The task was to set the biaxial strain in the (0001) plane so that GaGe2SbTe5 (P3m1) had a density of 6.24 g/cm³, within 0.01 g/cm³. Calculations with rev-vdW-DF2 in VASP answered it. Runs were possible only at 0, +1, +2 and +3 %.

First we tried 0 %. That gave 6.33 g/cm³. Stretching a crystal usually lowers its density. The value so far was too high, so this fixed the side to search. We ran +2 % and obtained 6.24 g/cm³. The result was close enough to the target of 6.24 g/cm³. The search ended after two runs.